I wanted to find the strain along [001] under uniaxial stress at which Hf2TiN3 (C2/m) has a volume per atom of 11.18 Å³, give or take 0.01 Å³, and used PBE in Quantum ESPRESSO 7.5 to get there. Runs are only possible at 0, +1.2, +2.4 and +3.6 %, so I'll stick to those.

At +2.4 % the first calculation gives 11.24 Å³. At this point the value is too high. Since stretching a crystal usually gives it more volume, I moved to +1.2 %, which gave 11.18 Å³. That meets the target within the tolerance, after two runs.